**Searching crystals of space group R3 for a wanted effective hole mass**

The task is to find, among 14 crystals of space group R3, one with an effective hole mass of 1.308 mₑ within 0.070 mₑ. Each candidate is calculated in turn with LDA in CP2K. From earlier calculations, the candidates have the band gaps shown in the table.

```
candidate,band gap (eV)
Mg2TiGeO6,3.3
AlGa3O6,3.4
MgCdGe2O6,2.6
Al3BiO6,2.5
Mg2TiSiO6,3.5
Cd2BiSbO6,1.5
Si13C,0.7
Al2GaInS6,1.6
AlGaIn2S6,0.9
LaAsI6,2.4
Sc2AlGaSe6,0.7
YBiI6,2.6
MgTi2GeO6,1.5
Sc2AlGaS6,1.4
```

Earlier results for crystals of space group R3 show that those with a larger band gap mostly have a larger effective hole mass. This guides the choice of the next candidate.

1. The first candidate is Mg2TiGeO6, with an effective hole mass of 1.587 mₑ.
2. To bring the value down, MgCdGe2O6 is taken next, since its band gap is smaller (2.6 eV). The result is 2.054 mₑ.
3. The rule of thumb fails for MgCdGe2O6, whose result moved away from the target. Since band gap does not settle it alone, the search goes on. Since the value is too high, the search moves to a smaller band gap. The choice is LaAsI6 (2.4 eV), which gives 1.273 mₑ.

Result: LaAsI6 has the sought value, 1.273 mₑ, found after three runs.